We want to find the pressure at which ZrHfO4 (P4/mmm) has a lattice parameter c of 5.0419 Å, give or take 0.0030 Å. To get there, we run PBE in VASP 6.6.1. We can only run it at 0, 2, 4 and 8 GPa, so those are the settings to pick from.

We start at 0 GPa and get 5.0959 Å.
We know that pressure usually shortens the lattice parameters. With the current value too high, the sensible next step is 2 GPa, and that gives 5.0822 Å.
A straight line through the last two runs hits the target at about 7.9 GPa. The nearest setting we can use is 8 GPa, which gives 5.0439 Å.
This result meets the target within the tolerance, and with three runs made, we're finished.